To find the biaxial strain in the (001) plane at which Mg3BN3 (P4/mmm) attains a strain normal to the plane of -0.539 %, within 0.100 %, we performed a series of MACE-MPA-0 calculations with MACE. Since runs are possible only at -2, -1, +1 and +2 %, the answer is restricted to these values.

The first calculation, at +2 %, gives -0.981 %. It is known that a crystal that is stretched in a plane usually gets thinner across it. As the current result was too low, this pointed to +1 % as the next setting, and the run there gave -0.486 %.

This is close enough to the target of -0.539 % to fall within the tolerance, which ended the search. Interpolation between the existing runs indicates that exactly -0.539 % corresponds to a setting of about +1.11 %.